### Strain normal to the plane of Zn3Hg3SeS5 (P3m1) as a function of biaxial strain in the (0001) plane

We search for the biaxial strain in the (0001) plane that brings the strain normal to the plane of Zn3Hg3SeS5 (P3m1) to −1.118 %. The tolerance is 0.100 %. All runs use PBEsol in ABINIT 10.8.3. We can run at -2, -1, +1 and +2 %. No other settings are possible.

We start at −1 %. The result is 0.758 %.

The value so far is too high. We know that a crystal that is stretched in a plane usually gets thinner across it. This points to +1 % as the next setting. It gives −0.722 %.

A linear estimate from the last two runs points to about +1.5 %. We run at +2 %, the closest setting available. The result is −1.452 %.

No setting meets the target. The results for the neighbours +1 % and +2 % bracket −1.118 %, but both miss the tolerance. The nearest is +2 %, at −1.452 %. Linear interpolation puts the target near +1.5 %.